## Search over biaxial strain in the (001) plane for the wanted volume per atom of Nb5Si3 (I4/mcm)

We want the biaxial strain in the (001) plane at which the volume per atom of Nb5Si3 (I4/mcm) comes to 16.338 Å³, give or take 0.040 Å³, and we are finding it with PBEsol in GPAW 26.7.0. Only 0, +1, +2 and +3 % are open to us as settings for the runs.

We started at 0 % and got 15.801 Å³. Our current value is too low, and stretching a crystal usually gives it more volume. That tells us which side to search, so the next setting was +1 %, giving 16.005 Å³. From the last two points, a straight line hits the target at roughly +2.6 %. The closest setting on offer is +3 %, with a result of 16.410 Å³. Between +1 % and +3 % the value crosses the target, so +2 % was next. It gives 16.209 Å³. Between the neighbouring settings +2 % and +3 % lies the target of 16.338 Å³, and neither result lands within the tolerance. The nearest is +3 % at 16.410 Å³. For reference, a straight line through both results hits 16.338 Å³ at about +2.6 %.